## Which of the crystals that contain bismuth reaches a chosen band gap

We look among 8 crystals that contain bismuth for one whose band gap equals 7.8 eV to within 0.1 eV. Each candidate in turn receives a GLLB-SC calculation in GPAW. The crystal structures used here come from an earlier relaxation with PBE. The table below gives the known mean atomic mass of each candidate.

| candidate | mean atomic mass (u) |
|---|---|
| Au2BiAsO8 (C2) | 67 |
| Bi2O3 (P-3m1) | 93 |
| KBiO2 (R-3m) | 70 |
| Ba3BiN (P6_3/mmc) | 127 |
| BiF3 (Fm-3m) | 66 |
| Ba2ZnBiSb (Ima2) | 134 |
| Sr2Bi2BrClO4 (Amm2) | 77 |
| Ba2TaBiO6 (Pmm2) | 76 |

The choice of the next candidate follows a trend seen in earlier results for crystals that contain bismuth: a higher mean atomic mass mostly comes with a smaller band gap. A first calculation, for Ba2TaBiO6, returns 3.5 eV. Too low a value calls for a lower mean atomic mass. With 66 u, BiF3 fits, and its calculation yields 7.7 eV. This crystal matches the target 7.8 eV and ends the search after two runs.